# Reaching a set band gap in SiC (P3m1) by changing the strain along [0001] under uniaxial stress

The question is at which strain along [0001] under uniaxial stress the band gap of SiC (P3m1) reaches 2.50 eV, within 0.01 eV. We answer it with G0W0@PBE calculations in VASP. We used structures already relaxed with PBEsol and did not relax them again. The settings we can actually compute are 0, +1, +2 and +3 %, and no others.

Starting from 0 %, we obtain 2.59 eV. The first run used an end of the available range and gave a value above the target. Only settings on one side remain, so +1 % is run next. It gives 2.55 eV. Drawing a line through the last two points puts the target near +2.2 %. We take +2 %, the closest option, and get 2.50 eV. That is within the tolerance, so the search stops here.